Using PBEsol in Quantum ESPRESSO, we search for the biaxial strain in the (0001) plane at which the in-plane stress of AlGaO3 (R32) lies within 1.000 GPa of 4.679 GPa. In this exercise the calculations can be carried out only at the settings -2, -1, +1 and +2 %, so the answer must be chosen from among these values.

Starting at +2 %, we find 9.550 GPa. So far the value is too high. Since more stretching needs more tensile stress, the next setting should lie on the side that corrects this, and we therefore try -1 %, which gives -5.274 GPa. A linear estimate from the last two points puts the target at roughly +1.0 %, so the next run is at +1 %, the nearest setting we can use. It yields 4.911 GPa. This meets the target: at +1 % the value is 4.911 GPa, after three runs in all.